### Finding the pressure that gives Li5BiO (F-43m) a target density

At which pressure does the density of Li5BiO (F-43m) come to 3.851 g/cm³, within 0.040 g/cm³? Calculations with PBEsol in ABINIT 10.8.3 answer the question. For this question, the data set offers runs at 0, 2, 4 and 8 GPa and nowhere else.

We start at 0 GPa and obtain 3.598 g/cm³. So far the result is too low. Because pressure raises the density, the next run uses 4 GPa and obtains 4.104 g/cm³. Drawing a straight line through the last two results, we expect the target at about 2.0 GPa. The run at 2 GPa, the nearest option, yields 3.873 g/cm³. With this result inside the tolerance, the search is complete.

The following table records all runs from this section in the order they ran.

| pressure (GPa) | density (g/cm³) |
|---|---|
| 0 | 3.598 |
| 4 | 4.104 |
| 2 | 3.873 |